Progress on screening crystals of space group Cmc2_1 by effective hole mass

We have 13 crystals of space group Cmc2_1 and want one whose effective hole mass is 0.60 mₑ, give or take 0.06 mₑ. The effective hole mass is calculated with rev-vdW-DF2 in VASP 6.6.1, one candidate at a time. Earlier calculations already give the band gap of each candidate, listed below.

```
candidate,band gap (eV)
SiP,1.1
HCl,5.6
GeSn3Se4,0.6
CdSnO2,0.3
IF3,1.7
Ge4TeSe3,0.5
HBr,4.4
BrF3,2.0
Sn2SbS2I3,0.7
Sn2SbS2Br3,0.8
Ge4Se3S,0.8
Sn4Te3S,0.3
ClF3,2.6
```

Previous calculations on crystals of space group Cmc2_1 show a pattern: where the band gap is larger, the effective hole mass is mostly larger as well. This steers our choice. We began with SiP, whose effective hole mass comes out at 0.71 mₑ. Too high. Going to a smaller band gap, we tried Sn2SbS2Br3 (0.8 eV) and got 1.90 mₑ. For Sn2SbS2Br3 the result moved away from the target, which shows that the band gap alone does not settle it. The search continues. To bring the value down to the target, we chose a crystal with a smaller band gap, namely CdSnO2 at 0.3 eV. The result is 0.61 mₑ. With that, we have found the crystal we wanted, and no further candidates need checking.